Using PET-OMat-S in UPET, I searched for the biaxial strain in the (001) plane at which Sr2InSbN4 (C2/m) has a density of 6.62 g/cm³, to within 0.01 g/cm³. The available runs cover -1.5, -0.75, 0, +0.75 and +1.5 % and nothing in between.

The first run, at −0.75 %, gives 6.60 g/cm³. With the value too low, I used what is known from physics: stretching a crystal usually lowers its density. That pointed me to −1.5 %, and the run gave 6.66 g/cm³. I found no setting that works. −1.5 % and −0.75 % are neighbouring settings, and the target of 6.62 g/cm³ lies between their results, but neither result is within the tolerance. The closer one is −0.75 %, at 6.60 g/cm³. A straight line between the two results reaches the target at about −1.00 %.